From a set of 9 single layers, a crystal with an electron affinity of 5.31 eV (tolerance 0.06 eV) is sought. The calculations are carried out with HSE06 in VASP 6.6.1, for one candidate at a time. All structures used here were previously relaxed with PBE.

The following table lists the band gap of the candidates, taken from previous calculations.

| candidate | band gap (eV) |
|---|---|
| Ti2SeS3 | 1.3 |
| HfBrN | 3.2 |
| HfS3 | 2.0 |
| TiBrN | 1.6 |
| ZrHfS4 | 2.0 |
| TiSe2 | 1.5 |
| ZrBrN | 2.9 |
| NiCl2 | 4.2 |
| MnBi2Se4 | 1.4 |

For single layers, previous results show a tendency for the electron affinity to be smaller where the band gap is larger. This is used to guide the search.

1. The search begins with NiCl2, for which the calculated electron affinity is 4.02 eV.
2. Too low. The search turns to HfS3, whose band gap of 2.0 eV is smaller, and finds 4.55 eV.
3. This lies below the target. With its smaller band gap of 1.3 eV, Ti2SeS3 is calculated next and gives 5.55 eV.
4. A straight line through the last two results puts the target at a band gap of about 1.5 eV. Among the remaining candidates, TiSe2 comes nearest, with 1.5 eV, and it gives 5.30 eV.

After four runs, TiSe2 is found to meet the 5.31 eV target, with a calculated value of 5.30 eV.